The aim is to find the strain along [001] under uniaxial stress that brings the effective electron mass of Ta2O5 (Cm) to 2.382 mₑ, to within 0.004 mₑ. Calculations use PBE in VASP 6.6.1. The available settings are 0, +1.5, +3 and +4.5 %, and runs are limited to these.

The first run, at 0 %, gives 2.299 mₑ.

Because the first run already sat at one end of the range and came out too low, the search can only move to one side. With +1.5 %, the result is 2.303 mₑ.

The step went the right way but not far enough, so we go on to +3 %. It gives 2.349 mₑ.

The linear estimate from the last two runs is about +4.1 %. At +4.5 %, the nearest setting available, the result is 2.385 mₑ.

This lies within the tolerance of the target, so the search ends after four runs.

The following table gives each run in turn, from first to last.

```
strain (%),electron mass (mₑ)
0,2.299
1.5,2.303
3,2.349
4.5,2.385
```